Using UPET 0.3.1 with PET-MAD-S 1.6, several runs were made to find the biaxial strain in the (100) plane at which Cd6TeSe5 (Cm) has a density of 5.47 g/cm³, allowing a difference of 0.01 g/cm³. No settings other than -1.6, -0.8, 0, +0.8 and +1.6 % can be used in the calculations.

The value at 0 %, the first setting tried, is 5.54 g/cm³.
At this stage the value is too high. Since stretching a crystal usually lowers its density, the search moved to +1.6 %, and the calculation there gave 5.46 g/cm³.
This meets the target of 5.47 g/cm³ within the tolerance, and the search ends.